**Searching crystals of space group Pm for a target mean nearest-neighbour distance**

One at a time, 9 crystals of space group Pm are calculated with rev-vdW-DF2 in VASP 6.6.1 until one gives a mean nearest-neighbour distance of 2.484 Å within 0.030 Å.

Below, the candidates are listed with their known mean atomic mass.

```
candidate     mean atomic mass (u)
Ge7SnSe6S2                      73
Re4Te5Se3                      135
Mo2Te3Se                       109
Mg2ZnGe3O6                      36
Ge2Pb2Te2SeS                   116
Mg2CdSnO4                       43
Ta3WTe7Se                      142
Sc3SbTe4Se2                     92
ReMo3Te3S5                      85
```

The choice of candidates relies on a trend from earlier results for crystals of space group Pm: a higher mean atomic mass mostly goes with a larger mean nearest-neighbour distance. Starting with Ta3WTe7Se yields 2.766 Å. Since the value is too high, Mo2Te3Se is tried next, having a lower mean atomic mass of 109 u. It yields 2.682 Å. Next is ReMo3Te3S5, whose mean atomic mass of 85 u is lower. Its result is 2.489 Å. Since this agrees with the target of 2.484 Å, the search ends with this crystal.